The target here is a volume per atom of 10.57 Å³ for TiNb2N3 (Immm), accepted within 0.04 Å³. Runs at different values of the biaxial strain in the (100) plane are calculated with r2SCAN+D3(BJ) in the unnamed code until one meets it. Calculations are possible at -3, -1.5, 0, +1.5 and +3 %. Settings in between these values are not covered.

The search starts at 0 %, where the result is 10.20 Å³. The current result is too low. Since stretching a crystal usually gives it more volume, the next setting is chosen on the side that corrects this, which is +1.5 %. It gives 10.39 Å³. From the last two runs, a linear estimate puts the target at about +2.9 %. The run is made at +3 %, the nearest available setting, and gives 10.58 Å³. This result is within the tolerance, so the search ends here.